## Finding the biaxial strain in the (100) plane that gives CoSbO4 (I-4m2) a target mean nearest-neighbour distance

Target: a mean nearest-neighbour distance of 1.9465 Å for CoSbO4 (I-4m2), within 0.0005 Å. Setting varied: biaxial strain in the (100) plane. Each run is calculated with PBE in VASP. The set of permitted settings is limited to -1.6, -0.8, 0, +0.8 and +1.6 %.

Starting at 0 %, the run returns 1.9436 Å. The current value is too low. Since stretching a crystal usually moves its atoms apart, the next run uses +0.8 %, which gives 1.9467 Å. That lies within the tolerance, which ends the search.